# Matching a wanted effective electron mass among sheets that contain tin

The task: find among 10 sheets that contain tin one whose effective electron mass is 0.40 mₑ, within 0.03 mₑ. I worked through the candidates one at a time with rev-vdW-DF2 in VASP. I started from earlier calculations, which provide the minimum direct gap of every candidate, as listed below.

| candidate | form | minimum direct gap (eV) |
|---|---|---|
| SnPbTe2 | 3 layers | 0.5 |
| ZnSnTe2 | single layer | 1.1 |
| V2Sn3O8 | single layer | 2.2 |
| Ge5Sn3Se5S3 | single layer | 1.0 |
| Sn2BiSb3Te8 | single layer | 0.9 |
| SnS2 | 3 layers | 1.6 |
| GeSnS3 | single layer | 1.9 |
| GeSnSeS | 3 layers | 1.0 |
| GeSnBi4Te8 | 2 layers | 0.6 |
| SnPS3 | single layer | 1.9 |

Earlier results for sheets that contain tin show that those with a larger minimum direct gap mostly have a larger effective electron mass, and I used this to guide my choice.

1. The search opens with GeSnBi4Te8, whose effective electron mass turns out to be 0.10 mₑ.
2. The result is below the target, so I picked Ge5Sn3Se5S3, whose minimum direct gap is larger at 1.0 eV. It gives 0.23 mₑ.
3. Drawing a straight line through the last two results, I expect the target near a minimum direct gap of 1.5 eV. The closest candidate left is SnS2, at 1.6 eV, which gives 0.40 mₑ.

That meets the target of 0.40 mₑ, so this crystal is the one.